Tuning the volume per atom of SiGe3Sn2N8 (C2/m) by strain along [100] under uniaxial stress

Using MACE-MPA-0 in MACE, we search for the strain along [100] under uniaxial stress that gives SiGe3Sn2N8 (C2/m) a volume per atom of 11.08 Å³, within 0.01 Å³. Calculations were possible only at -0.8, 0, +0.8 and +1.6 %.

The first run, at 0 %, gives 10.98 Å³. The value so far is too low. Since stretching a crystal usually gives it more volume, the next setting should lie on the side that corrects this, so we try +0.8 %, which gives 11.03 Å³.

Drawing a straight line through the last two results, we expect the target at about +1.60 %. The nearest setting we can use is +1.6 %. It gives 11.08 Å³. The result is within the tolerance, so the search is complete after three runs in total.